**How we set the volume per atom of Ba4BiSb (I4mm) by changing the biaxial strain in the (001) plane**

We wanted to find the biaxial strain in the (001) plane at which Ba4BiSb (I4mm) had a volume per atom of 42.446 Å³, give or take 0.100 Å³. For that we ran r2SCAN in VASP 6.6.1. Only the settings -3, -2, -1 and 0 % are admissible for the calculations.

To begin with we ran at 0 %, and the result was 44.451 Å³. Since stretching a crystal usually gives it more volume, and our value was too high, we went to -1 % next. It came out at 43.770 Å³.

Going by a straight line through the two latest results, the target sat at roughly -2.9 %. The closest setting on offer was -3 %, which came out at 42.426 Å³. So we had hit the target within the tolerance and stopped.